**Target band gap for Cs2Pb2Br3Cl3 (Cm): search over the biaxial strain in the (100) plane**

Sought is the biaxial strain in the (100) plane at which Cs2Pb2Br3Cl3 (Cm) has a band gap of 2.255 eV (within 0.020 eV). Calculations with HSE06@PBE in GPAW 26.7.0 are used for this. The calculations were done on structures that had previously been relaxed with LDA. No settings other than -1.6, -0.8, 0, +0.8 and +1.6 % are accessible for the runs.

The search is started at 0 %, where 2.119 eV results. The result is too low, and the direction cannot be told from a single run. At -0.8 %, 1.996 eV is then found. From a straight line through the last two results, the target is expected near +0.88 %. The run is made at +0.8 % and gives 2.248 eV. The result lies close enough to the target, and no further runs are needed. In total, three runs were made.

All runs described above are listed in the table below, in the order in which they were carried out.

```
strain (%)  band gap (eV)
0                   2.119
-0.8                1.996
0.8                 2.248
```